### Picking one of the crystals that contain gallium by its band gap

Our candidates are 14 crystals that contain gallium. The goal is a band gap of 1.12 eV, within 0.04 eV. Each calculation uses PBE in Elk and covers one crystal. The structures used here come from an earlier relaxation with PBEsol. The table below gives the known mean atomic mass of each candidate.

```
candidate,mean atomic mass (u)
Al2Ga (I4/mmm),41
Ga3As2P (I-4m2),65
AlGa2As3 (P3m1),65
GaIn3As4 (P3m1),89
SrLiGaP2 (I-4m2),45
Ga2InSb3 (P3m1),103
GaAlN2 (P4/mmm),31
GaBiAsP (P3m1),96
GaInBi2 (P3m1),151
GaCuSe2 (P4/mmm),73
GaInS3 (R32),56
GaBP2 (R3m),36
GaInAsP (Pmm2),73
AlGaSbAs (P3m1),73
```

Earlier results for crystals that contain gallium show that those with a higher mean atomic mass mostly have a smaller band gap. We use this to guide the choice.

1. The first candidate is Ga3As2P. Its band gap comes out as 0.90 eV.
2. We are below the target. So we look for a lower mean atomic mass. SrLiGaP2, at 45 u, gives 0.75 eV.
3. The rule of thumb fails for SrLiGaP2. Its result is further from the target. Other things matter besides the mean atomic mass. We go on. We are below the target. So we look for a lower mean atomic mass. GaAlN2, at 31 u, gives 1.14 eV.

The search is over after three runs: this crystal is the one we were looking for.